The question is which of 14 crystals that contain nitrogen has a density of 3.867 g/cm³, to within 0.400 g/cm³. The density is calculated for one candidate at a time with GPAW at the PBEsol level.

For each candidate, the mean atomic mass is available beforehand, as shown below.

| candidate | structure | mean atomic mass (u) |
|---|---|---|
| HfTiN2F2 | P-4m2 | 48.7 |
| NbVN2 | Ama2 | 43.0 |
| Al3As2N | I-4m2 | 40.8 |
| Hf3Ge3N8 | R3 | 61.8 |
| CaMg2BiN | P4/mmm | 62.3 |
| Hf2NO | R-3m | 96.7 |
| LaTiNO2 | Imma | 46.6 |
| Ge3Sn3N8 | P-6 | 49.0 |
| TaNb2N3 | P-6m2 | 68.1 |
| Sn2NCl | P-4m2 | 71.7 |
| ZrPbN2 | R-3m | 81.6 |
| Al6As3P2N | P3m1 | 38.6 |
| HfWN2 | P-3m1 | 97.6 |
| HfNb7N8 | P2/m | 58.8 |

Earlier results for crystals that contain nitrogen show that those with a higher mean atomic mass mostly have a higher density, and this guides the choice of candidate.

First in line is NbVN2, with a calculated density of 7.557 g/cm³. The value lies above the target, and Al6As3P2N, whose mean atomic mass of 38.6 u is lower, is tried next. The result is 3.219 g/cm³. The two most recent results, taken as lying on a straight line, indicate a mean atomic mass of approximately 39.3 u. Al3As2N, with 40.8 u, is closest to this and yields 3.817 g/cm³. As the value lies within the tolerance of the target, this crystal is the one sought, found after three runs.